Here we go through 11 crystals that contain selenium, calculating the band gap of one at a time with PBEsol+D3(BJ) in GPAW, until one reaches 2.10 eV within 0.06 eV.

The known mean atomic mass of each candidate is given in the following table.

| candidate | structure | mean atomic mass (u) |
|---|---|---|
| Zn2BeSeS2 | P3m1 | 47.1 |
| Zn2TeSe | R3m | 84.3 |
| GaSe | zinc blende | 74.3 |
| Cd2TeSe | P-4m2 | 107.8 |
| CdCu2SnSe4 | I-42m | 84.3 |
| CdSe | wurtzite | 95.7 |
| Cu2ZnSnSe4 | I-42m | 78.4 |
| ZnSe | P4_2/mnm | 72.2 |
| Sb2Se3 | R-3m | 96.1 |
| Ga8Se5S3 | P3m1 | 65.6 |
| ZnCdSe2 | P3m1 | 83.9 |

Earlier work on crystals that contain selenium shows that their band gaps mostly fall as their mean atomic masses grow, so the mean atomic mass of a candidate is a fair guide to its band gap. For CdCu2SnSe4, the first candidate, the band gap is 0.00 eV. We need a higher value, so we choose Zn2BeSeS2 with its lower mean atomic mass of 47.1 u. It gives 2.12 eV. This is the crystal we were after, which ends the search after two runs.